# Tuning the density of Au (fcc) by strain along [110] under uniaxial stress

For Au (fcc), we seek the strain along [110] under uniaxial stress at which the density equals 19.481 g/cm³ within 0.006 g/cm³, using LDA calculations in GPAW. For reference, the available settings are -2.4, -1.2, 0, +1.2 and +2.4 %, and no others.

The first run, at 0 %, gives 19.383 g/cm³.

It is known that stretching a crystal usually lowers its density. With the current value too low, the next setting to try is -2.4 %, which yields 19.477 g/cm³.

With this, the target of 19.481 g/cm³ is reached within the tolerance, and no further runs are needed.